**Solution: tuning the band gap of Zr2HfGeO8 (P1) through the strain along [100] under uniaxial stress**

I want the strain along [100] under uniaxial stress at which Zr2HfGeO8 (P1) has a band gap of 5.909 eV, to within 0.010 eV. To find it, I run HSE06@PBE calculations in GPAW 26.7.0. Before these calculations, I relaxed the crystal structures with PBE. Runs are only possible at -1.5, -0.75, 0, +0.75 and +1.5 %.

My first calculation is at -0.75 %, and the result is 5.861 eV. Too low. I need a second run to see which way to move, and at -1.5 % I obtain 5.903 eV. This is within the tolerance, so the search ends here after two runs.